### Biaxial strain in the (0001) plane as a means of setting the mean nearest-neighbour distance of ZrHfC2 (R-3m)

Using UPET with PET-MAD-S 1.6, we determine the biaxial strain in the (0001) plane at which the mean nearest-neighbour distance of ZrHfC2 (R-3m) comes to 2.351 Å, allowing a tolerance of 0.002 Å. Runs are limited to 0, +1, +2 and +3 %, and no intermediate settings are available.

We begin at 0 %, which gives 2.339 Å. So far the value is too low. It is known that stretching a crystal usually moves its atoms apart. The search therefore moves to +1 %, which gives 2.350 Å. With this, the target of 2.351 Å is met within the tolerance, and the search stops here.